Setting the volume per atom of MgW (Cmmm) by means of biaxial strain in the (010) plane

The task is to find the biaxial strain in the (010) plane at which the volume per atom of MgW (Cmmm) reaches 16.41 Å³, within 0.03 Å³. Calculations with PBEsol in the unnamed plane-wave code answer this. Calculations are available only at -3, -2, -1 and 0 %.

Run 1 is at -2 % and gives 16.17 Å³.

A result that is too low calls for a change of setting. The change is chosen because stretching a crystal usually gives it more volume. 0 % is taken next. It yields 16.62 Å³.

The last two runs define a straight line. It meets the target at about -0.9 %. The next run is at -1 %, the nearest available setting, and gives 16.40 Å³.

The tolerance is met. The search took three runs in total.